### Screening crystals that contain hafnium for a target longitudinal speed of sound

Task: find which of 11 crystals that contain hafnium has a longitudinal speed of sound of 5.097 km/s, within 0.100 km/s. The longitudinal speed of sound is calculated for one candidate at a time with PET-MAD-S 1.6 in UPET 0.3.1. The following volumes per atom come from earlier calculations on the candidates.

```
candidate	volume per atom (Å³)
Hf2TiC3 (I4/mmm)	11.813
Hf2WCN2 (P3m1)	11.394
Zr2Hf2SeS7 (Cm)	23.869
ZrHfCN (P3m1)	12.364
HfN (rock salt)	11.620
ZrHfTaSi (Pm)	19.167
Hf2TaSi3C6 (P3m1)	12.787
ZrHfSi2 (P4/mmm)	19.124
Hf2SiGeO8 (C2/m)	10.499
HfTi2CN2 (Imm2)	10.552
Ba3HfSn2O9 (P-3m1)	14.258
```

In earlier results on crystals that contain hafnium, volumes per atom and longitudinal speeds of sound mostly move in opposite directions, a larger volume per atom going with a lower longitudinal speed of sound. The search relies on this.

1. First, HfTi2CN2 is calculated. Its longitudinal speed of sound is 7.451 km/s.
2. This is too high, so the next candidate has a larger volume per atom: ZrHfTaSi, with 19.167 Å³. It gives 4.316 km/s.
3. The result lies below the target, so the search moves to a smaller volume per atom. Ba3HfSn2O9, at 14.258 Å³, gives 6.262 km/s.
4. Next, with a larger volume per atom: ZrHfSi2 (19.124 Å³), giving 5.084 km/s.

The search stops here, since this crystal matches 5.097 km/s.